The aim here is to find the thickness of a film with (0001) faces at which AlN (P6_3/mmc) has a minimum direct gap of 3.224 eV, give or take 0.030 eV, using calculations with PBE in Quantum ESPRESSO. The calculations can only be run at a fixed set of settings, however: 6.3, 10.4, 14.6 and 18.8 Å.

The opening run is made at 6.3 Å and returns 3.762 eV. The search began at an extreme setting, and the result came out too high. That leaves settings on one side only. Trying 14.6 Å next gives 3.245 eV. This falls within the tolerance of the target, and the search ends after two runs.